The question here is at which pressure the volume per atom of Ba2SrSi6N2O12 (P3) reaches 12.546 Å³, to within 0.080 Å³. We answer it with r2SCAN calculations in VASP. We can run calculations at 0, 3, 6 and 12 GPa and at no other settings.

A first calculation at 0 GPa yields 13.446 Å³. So far the result is too high, and we know that pressure lowers the volume per atom. That points to 3 GPa as the next setting. It gives 12.957 Å³. A straight line through the last two runs reaches the target at about 5.5 GPa. The nearest available setting is 6 GPa, which gives 12.556 Å³. The result lies within the tolerance, which ends the search after three runs.